GaAlN2 (P3m1): the biaxial strain in the (11-20) plane that gives a maximum zone-centre phonon frequency without LO shift of 750.3 cm⁻¹ within 2.0 cm⁻¹ is sought. Each run uses r2SCAN+rVV10 in the unnamed code. Runs are possible only at -3, -2, -1 and 0 %.

The first calculation, at 0 %, returns 723.5 cm⁻¹. Starting at an end of the range gave a value that was too low. That leaves settings on one side only. The next run uses −1 % and gives 738.1 cm⁻¹. A straight line through the last two runs reaches the target near −1.8 %. Nearest available setting −2 % gives 751.5 cm⁻¹. The target is met within tolerance after three runs. No further runs.

All runs described above are listed below in the order they were made.

| strain (%) | max. phonon at Γ, no LO shift (cm⁻¹) |
|---|---|
| 0 | 723.5 |
| −1 | 738.1 |
| −2 | 751.5 |